For Pt (fcc), the strain along [110] under uniaxial stress was varied to bring the mean nearest-neighbour distance to 2.71 Å, within 0.01 Å. Each run was an LDA calculation in SIESTA. For this question, the available settings were -2.4, -1.6, -0.8 and 0 %, and each run used one of these values.

I started at -0.8 %, which gave 2.73 Å.

At this point the value was too high. From physics, stretching a crystal usually moves its atoms apart. Following this, -2.4 % was run next and gave 2.68 Å.

A straight line through the last two runs reached the target at about -1.44 %. The nearest available setting was -1.6 %, which gave 2.71 Å.

Since this lay within the tolerance, no further runs were needed, and three runs had been made in total.